To find the strain along [001] under uniaxial stress at which BaZrO3 (cubic perovskite) has a mean nearest-neighbour distance of 2.2658 Å (within 0.0003 Å), I ran a series of PBEsol calculations in VASP 6.6.1. No settings other than -2, -1, 0, +1 and +2 % can be used for the runs.

At 0 %, the calculation gives 2.2644 Å. At this point the result is too low. It is known that stretching a crystal usually moves its atoms apart, so the search moves to +2 %. This gives 2.2656 Å. At +2 %, the result of 2.2656 Å meets the target of 2.2658 Å. This took two runs.